Finding the biaxial strain in its plane that gives SnSe2 (single layer) its wanted ionisation energy

We ask at which biaxial strain in its plane the ionisation energy of SnSe2 (single layer) reaches 6.113 eV, within 0.010 eV, and answer this with calculations using PBE in CP2K 2026.2. Runs are available at -1.2, 0, +1.2 and +2.4 % and at no other settings.

A first run at -1.2 % returns 6.008 eV.

With the first run at the edge of the range and its value too low, every remaining candidate lies on one side. The search turns to 0 % and obtains 6.117 eV.

This is within the tolerance of the target value, so the search ends.